## Screening crystals of space group P4/mmm for a prescribed elastic constant C13

A crystal with an elastic constant C13 of 111.4 GPa within 7.0 GPa is sought among 13 crystals of space group P4/mmm. The calculations, performed one candidate at a time, employ SevenNet-l3i5 in SevenNet. Previously calculated values of the volume per atom are available for all candidates and are reported in the table that follows.

| candidate | volume per atom (Å³) |
|---|---|
| VCrN2 | 8.807 |
| NbSnPb2O6 | 14.034 |
| BaCaFe2O6 | 12.199 |
| CaTaNO2 | 13.083 |
| MgPbSeS | 24.621 |
| V2FeRu | 12.761 |
| TiSnPb2O6 | 13.291 |
| LaYAl2O6 | 10.682 |
| Ba3ZnP2O | 31.224 |
| V3Mo | 14.118 |
| TaIn6Mo | 20.666 |
| Mg3Ag2P2Se | 18.563 |
| BaZrAl2O6 | 10.767 |

For crystals of space group P4/mmm, prior data suggest that the volume per atom and the elastic constant C13 move in opposite directions: a larger volume per atom mostly coincides with a lower elastic constant C13. This relation is used to guide the search. The search starts with BaCaFe2O6, which gives 82.3 GPa. This result is too low, so a crystal with a smaller volume per atom is chosen next: LaYAl2O6, with a volume per atom of 10.682 Å³. It gives 136.6 GPa. Drawing a straight line through the last two points, the target corresponds to a volume per atom near 11.386 Å³. Of those left, BaZrAl2O6 is closest at 10.767 Å³, and its result is 113.6 GPa. This crystal is therefore the one sought, and the search ends after three runs.